## Finding the biaxial strain in the (001) plane that gives HfTiCN (P4/mmm) a target Fermi velocity

This search asks at which biaxial strain in the (001) plane the Fermi velocity of HfTiCN (P4/mmm) reaches 7.04 ×10⁵ m/s, within 0.01 ×10⁵ m/s. r2SCAN calculations in VASP 6.6.1 answer it. Runs exist only at the following settings: 0, +0.75, +1.5 and +2.25 %.

Starting at 0 %, the calculation gives 7.11 ×10⁵ m/s.

A value that is too high at the outermost setting leaves only one direction open. The search therefore tries +0.75 % next and obtains 7.04 ×10⁵ m/s. The target, 7.04 ×10⁵ m/s, is reached within the tolerance, and the search stops.